For ZrZnAgC2 (I-4m2), find the pressure that gives a mean nearest-neighbour distance of 2.1105 Å, within 0.0020 Å. Method r2SCAN, program unnamed. Runs are possible only at 0, 1.5, 3 and 6 GPa.

First run at 6 GPa: 2.0783 Å. Because pressure usually brings the atoms closer together and the current value is too low, 3 GPa is tried next. It gives 2.0984 Å. A straight line through the last two runs reaches the target near 1.2 GPa. The nearest available setting is 1.5 GPa, which gives 2.1096 Å. That meets the target of 2.1105 Å within tolerance after three runs. Search complete.